Picking, from films with (100) faces that contain tin, a crystal with a chosen surface energy

Suppose a surface energy of 0.28 J/m² is required, within 0.03 J/m². Which of 14 films with (100) faces that contain tin provides it? We calculate candidates one at a time, using SevenNet 0.13.0 with SevenNet-l3i5.

Before starting, we collect the mean nearest-neighbour distance of each candidate from earlier calculations in a table.

```
candidate       crystal structure    film  mean nearest-neighbour distance (Å)
Sn(100)                  I4_1/amd  14.8 Å                                3.040
HfSnO4(100)                  Cmmm  10.1 Å                                2.039
VSnO4(100)                   Cmmm   9.7 Å                                1.949
Sr2TiSnO6(100)               I4/m  11.3 Å                                2.065
SnO2(100)                    I4/m  10.8 Å                                2.064
SrSnP(100)                 P4/nmm  10.8 Å                                2.653
Cd2SnF6(100)               I4/mmm   5.9 Å                                2.317
Sn7Se5S2(100)                C2/m   8.4 Å                                2.732
ThCo2Sn2(100)              P4/nmm   8.8 Å                                2.551
Mn2FeSn(100)                 Ama2   6.3 Å                                2.461
Cd2SiSnP4(100)                I-4  11.5 Å                                2.371
CuSnO2(100)                P4/nmm   3.8 Å                                2.016
NiCuAgSn(100)              Pmn2_1   8.7 Å                                2.614
SnSiO4(100)                Pmn2_1   4.4 Å                                1.745
```

Since earlier results for films with (100) faces that contain tin show that a larger mean nearest-neighbour distance mostly comes with a lower surface energy, the mean nearest-neighbour distance serves as a guide.

A first calculation on SnO2(100) returns 0.74 J/m².

To bring the result down, the search picks a crystal with a larger mean nearest-neighbour distance: ThCo2Sn2(100) (2.551 Å). It gives 0.89 J/m².

The value for ThCo2Sn2(100) went the wrong way, which shows that mean nearest-neighbour distance alone does not decide the outcome. We go on. To bring the value down, Sn(100) is calculated (mean nearest-neighbour distance 3.040 Å, larger): 0.29 J/m².

This is the crystal we were looking for, so the search ends.